We ask at which biaxial strain in its plane the maximum zone-centre phonon frequency without LO shift of MoSeS (single layer) reaches 438 cm⁻¹ within 1 cm⁻¹, and answer this with PBEsol calculations in GPAW 26.7.0. We compute this quantity only at -2, -1, 0, +1 and +2 %.

We start at 0 % and obtain 442 cm⁻¹. Being too high, this result needs a second run to indicate the direction. At +2 %, we obtain 433 cm⁻¹.

A linear estimate from the last two runs puts the target near +0.9 %, so we run at +1 %, the closest available setting, and obtain 438 cm⁻¹. The result meets the tolerance, and no further runs are needed.